Task for ZnCd3Te2Se2 (P3m1): tune the thickness of a film with (11-20) faces until the band gap hits 1.729 eV, within 0.050 eV. All runs use PBE in the unnamed plane-wave code. We can run the calculations only at 4.4, 6.7, 8.9 and 11.1 Å.

At 8.9 Å the calculation returns 1.513 eV. Too low so far, and the direction is unclear from a single run. We add a run at 6.7 Å: 1.728 eV. The result falls within the tolerance, and the search ends.